### Choosing the biaxial strain in the (0001) plane at which ScGa2InO6 (R3) attains a required band gap

For ScGa2InO6 (R3), which biaxial strain in the (0001) plane gives a band gap of 2.97 eV, within 0.01 eV? We answer this with calculations in VASP, using PBEsol. Only the settings -3, -2, -1 and 0 % are available for calculation.

We begin at -3 %, which gives 3.02 eV. With the first setting already at the limit of the range and its result too high, every remaining candidate lies on one side. Next in line is -1 %, with a result of 2.90 eV.

The last two points, joined by a straight line, reach the target at about -2.2 %. The closest available setting, -2 %, gives 2.98 eV. At -2 %, with 2.98 eV, the target of 2.97 eV is met. This took three runs.